### GaSe (single layer) and its lattice parameter b: a scan of share of Ga replaced by In

The aim is to find the share of Ga replaced by In at which the lattice parameter b of GaSe (single layer) reaches 23.29 Å, to within 0.10 Å. This is determined from calculations with PBEsol in GPAW 26.7.0. Results can only be obtained for 0, 33.3, 66.7, 83.3 and 100 %.

The first run, at 66.7 %, gives 23.67 Å.

The result exceeds the target, and a second point is needed to see which way to go. At 83.3 % the value is 23.87 Å.

On a linear estimate from the two latest runs, the target lies near 35 %. The nearest setting is 33.3 %, giving 22.97 Å.

No available setting reaches 23.29 Å within the tolerance. The adjacent settings 33.3 % and 66.7 % give results on either side of it. Setting 33.3 % is the closer, with 22.97 Å, and a linear estimate between the two gives about 49 %.